Among 8 sheets that contain hydrogen, a crystal is sought whose ionisation energy lies within 0.1 eV of 4.6 eV. The ionisation energy is obtained candidate by candidate from r2SCAN+rVV10 calculations in VASP. The table below records the band gap of the candidates, taken from earlier calculations.

```json
[
  {"candidate": "MgH2O2", "form": "4 layers", "band gap (eV)": 4.026},
  {"candidate": "SnPHO3", "form": "2 layers", "band gap (eV)": 3.975},
  {"candidate": "CdH2O2", "form": "2 layers", "band gap (eV)": 2.538},
  {"candidate": "SiH", "form": "2 layers", "band gap (eV)": 2.358},
  {"candidate": "CrH2O2", "form": "2 layers", "band gap (eV)": 1.022},
  {"candidate": "NiH2O2", "form": "single layer", "band gap (eV)": 1.776},
  {"candidate": "FeH2O2", "form": "2 layers", "band gap (eV)": 0.209},
  {"candidate": "GeH", "form": "2 layers", "band gap (eV)": 1.462}
]
```

Within sheets that contain hydrogen, earlier results suggest that the ionisation energy is mostly higher where the band gap is larger. The candidates are chosen with this in mind.

The first candidate is SnPHO3, whose ionisation energy comes out as 6.2 eV.

The last result is too high, so a crystal with a smaller band gap was taken next: CdH2O2, with a band gap of 2.538 eV. It gave 4.6 eV.

This identifies the crystal sought, and no further candidates need to be examined.